This section describes a search among 9 films that contain scandium for a density of states near the Fermi level of 1.667 states/eV per atom (tolerance 0.050 states/eV per atom). Candidates were calculated sequentially with PBE in Quantum ESPRESSO.

The table below gives the mean nearest-neighbour distance of each candidate, taken from earlier calculations.

| candidate | crystal structure | film | mean nearest-neighbour distance (Å) |
|---|---|---|---|
| Sc2Hf3Ta3(0001) | – | 10 Å, Ta at the surface | 2.884 |
| Sc3PSe2(110) | – | 12 Å, P at the surface | 2.635 |
| ScNbB2(100) | Pmn2_1 | 9.5 Å | 2.071 |
| ScHf3(0001) | P6_3/mmc | 5.0 Å | 2.922 |
| Sc2Pb(10-10) | P6_3/mmc | 17.8 Å | 3.008 |
| ScS(001) | – | 8 Å, Sc at the surface | 2.506 |
| ScP(001) | rock salt | 10.6 Å | 2.617 |
| ScCu(110) | CsCl type | 9.2 Å | 2.681 |
| Sc2TiN3(001) | – | 14 Å, Ti at the surface | 2.118 |

Previous results for films that contain scandium show a general tendency for the density of states near the Fermi level to be higher when the mean nearest-neighbour distance is larger, and candidates were chosen with this in mind. The first candidate is ScP(001), for which the density of states near the Fermi level comes out at 0.119 states/eV per atom. As the result falls short of the target, we turned to Sc2Pb(10-10), whose mean nearest-neighbour distance is larger (3.008 Å). The calculated value is 1.639 states/eV per atom. This crystal meets the requirement, and no further candidates were examined.